# GaAlAs2 (R3m): choice of strain along [0001] under uniaxial stress for a target band gap

For GaAlAs2 (R3m), the strain along [0001] under uniaxial stress is varied until the band gap comes within 0.010 eV of 0.552 eV. All runs use PBE in VASP 6.6.1. Calculations can be run at 0, +1.2, +2.4 and +3.6 % and at no other settings.

The search starts at 0 %. The result there is 0.672 eV. The search began at the end of the range. That first value was too high. So the remaining settings all lie on one side. Next comes +1.2 %, which gives 0.623 eV.

By a straight line through the last two results, the target lies at about +2.9 %. +2.4 % is the nearest setting that can be used. It gives 0.557 eV. The result meets the target within the tolerance. No further runs are needed.